Selection of a crystal with a target transverse speed of sound from crystals that contain cadmium

Among 13 crystals that contain cadmium, a crystal is sought whose transverse speed of sound equals 2.24 km/s to within 0.07 km/s. Candidates are calculated one after the other with MACE-MPA-0 in MACE. The table below gives, for each candidate, the volume per atom from earlier calculations.

```
candidate            structure  volume per atom (Å³)
Mg2Cd4Se3S3              P-3m1                21.237
Mg4CdHgAs4                  Pm                22.422
Mg2ZnCdS2O2                 Pm                17.732
Cd2Sb2O7                 Fd-3m                12.870
Mg2ZnCdCu2O6                Cm                12.832
MgCd4O5                   R-3m                12.797
Mg2Zn3CdO6                Pmmm                10.669
MgCd                    P4/mmm                21.686
Cd3AsP                    Cmme                25.813
Cd2SeO                   P-4m2                22.197
MgCr4CdSe8               F-43m                22.742
BeCdSnPbAs4                I-4                26.429
CsCdBr3       cubic perovskite                35.973
```

Within crystals that contain cadmium, earlier results show a lower transverse speed of sound mostly accompanying a larger volume per atom, which guides the selection.

The first candidate is Mg4CdHgAs4, whose transverse speed of sound comes out as 1.55 km/s. Since the value is too low, a candidate with a smaller volume per atom follows, namely Cd2Sb2O7 with 12.870 Å³. The calculation gives 3.43 km/s. A straight line through the last two results puts the target at a volume per atom of about 18.916 Å³. Of the remaining candidates, Mg2ZnCdS2O2 comes nearest (17.732 Å³), and it gives 2.67 km/s. A straight line through the last two results puts the target at a volume per atom of about 20.483 Å³. Mg2Cd4Se3S3 comes nearest among those left, at 21.237 Å³. It gives 2.27 km/s. Having reached the target after four runs, the search ends with this crystal.